# The minimum direct gap of crystals of space group R3m and the search for a prescribed value

It is asked which of 9 crystals of space group R3m has a minimum direct gap of 0.437 eV, within 0.070 eV. The minimum direct gap is calculated with LDA in PySCF for one candidate at a time. The structures used here had previously been relaxed with r2SCAN+D3(BJ).

The table below lists the known mean atomic mass of each candidate.

| candidate | mean atomic mass (u) |
|---|---|
| SiP | 29.53 |
| MoTeS | 85.20 |
| Bi2Te2Se | 150.43 |
| BiSbTe3 | 142.71 |
| Sb2Te2Se | 115.54 |
| InSbSe3 | 94.70 |
| WS2 | 82.65 |
| Sb2TeSeS | 96.43 |
| Bi2Sb2Te5Se | 137.85 |

The selection makes use of the observation, from earlier results for crystals of space group R3m, that a higher mean atomic mass is mostly accompanied by a smaller minimum direct gap.

For the first candidate, WS2, the calculation gives 1.888 eV.

A crystal with a higher mean atomic mass is needed because the last value is too high. The choice falls on Bi2Te2Se (mean atomic mass 150.43 u), which gives 0.468 eV.

With this, the crystal that was sought has been found.